Here we search 13 crystals that contain niobium for one with a density of 4.690 g/cm³, with a tolerance of 0.300 g/cm³. Each step is a SevenNet-0 calculation in SevenNet for a single candidate. Here is the mean atomic mass of each candidate, known before the search begins.

<table>
<tr><th>candidate</th><th>structure</th><th>mean atomic mass (u)</th></tr>
<tr><td>Nb3VC4</td><td>Pm-3m</td><td>47.2</td></tr>
<tr><td>Zr2HfNbO8</td><td>I-42m</td><td>48.5</td></tr>
<tr><td>ZrNbGe2O6</td><td>P4/mmm</td><td>42.5</td></tr>
<tr><td>Nb2SnO6</td><td>P-3m1</td><td>44.5</td></tr>
<tr><td>K2TaNbO6</td><td>Pmm2</td><td>44.8</td></tr>
<tr><td>MgNb2O6</td><td>Cmmm</td><td>34.0</td></tr>
<tr><td>Sr2LaNbO6</td><td>P4/mmm</td><td>50.3</td></tr>
<tr><td>Nb5MoN6</td><td>Cmmm</td><td>53.7</td></tr>
<tr><td>NbCo4W</td><td>F-43m</td><td>85.4</td></tr>
<tr><td>Ti3Nb3Bi2</td><td>R32</td><td>105.0</td></tr>
<tr><td>TaNbMo2</td><td>Heusler</td><td>116.4</td></tr>
<tr><td>LaNbO4</td><td>P-4m2</td><td>49.3</td></tr>
<tr><td>BaSrHfNbO6</td><td>Pmmm</td><td>59.2</td></tr>
</table>

Earlier results tell us something helpful about crystals that contain niobium: those with a higher mean atomic mass mostly have a higher density. We let this guide the search.

The first candidate is K2TaNbO6, and its density comes out as 5.560 g/cm³. Too high. The next candidate should have a lower mean atomic mass, so we take MgNb2O6, at 34.0 u, and get 4.727 g/cm³. This crystal matches the target closely enough, and the search is complete.